We want the biaxial strain in the (0001) plane at which ScAgSe2 (P-3m1) has a mean nearest-neighbour distance of 2.7366 Å. A deviation of up to 0.0010 Å is acceptable. The calculations use PBEsol in VASP 6.6.1. Runs are possible only at the settings -0.75, 0, +0.75 and +1.5 %.

Step 1: run at 0 %. The value is 2.7287 Å.

The value so far is too low. We know that stretching a crystal usually moves its atoms apart. This tells us which side to search. The next setting is +0.75 %, and it gives 2.7363 Å.

The result agrees with the target 2.7366 Å within the tolerance. We stop after two runs.